Which of 16 films that contain vanadium reaches a surface energy of 2.7 J/m², within 0.1 J/m²? We compute candidates one by one using PBE in Quantum ESPRESSO.

The mean nearest-neighbour distances of the candidates come from earlier calculations and are listed below.

| candidate | crystal structure | film | mean nearest-neighbour distance (Å) |
|---|---|---|---|
| VNi4Mo(100) | C2/m | 8.4 Å | 2.50 |
| CaV2O6(110) | C2/m | 6.9 Å | 1.76 |
| VW3Si8(010) | Immm | 7.9 Å | 2.53 |
| VMnN(110) | I4_1md | 7.0 Å | 1.87 |
| Zr3Ti2VC6(010) | C2/m | 14.3 Å | 2.14 |
| VNiPt(010) | Imm2 | 3.7 Å | 2.42 |
| V2B3(001) | Cmcm | 10.4 Å | 1.93 |
| TiVO4(010) | Cmmm | 9.9 Å | 1.89 |
| VNiSi(110) | half-Heusler | 5.8 Å | 2.32 |
| TaVO5(010) | P2_1/m | 7.5 Å | 1.77 |
| VB(001) | Cmcm | 8.9 Å | 1.97 |
| V2AlC(10-10) | P6_3/mmc | 12.6 Å | 2.17 |
| VCrO4(110) | Cmcm | 13.9 Å | 1.75 |
| V2Mn2O7(110) | C2/m | 15.3 Å | 1.80 |
| V2CoRuSi2(100) | Pmn2_1 | 3.7 Å | 2.33 |
| VCoP2(11-20) | P6_3/mmc | 6.6 Å | 2.21 |

The choice follows a trend from earlier results: in films that contain vanadium, the mean nearest-neighbour distance and surface energy mostly rise together, so a larger mean nearest-neighbour distance points to a higher surface energy.

1. First candidate: VCoP2(11-20). Its surface energy comes out at 1.9 J/m².
2. Below target, so a larger mean nearest-neighbour distance is next: VNiPt(010) (2.42 Å) gives 2.7 J/m².

The result meets the target of 2.7 J/m², so this crystal is the answer.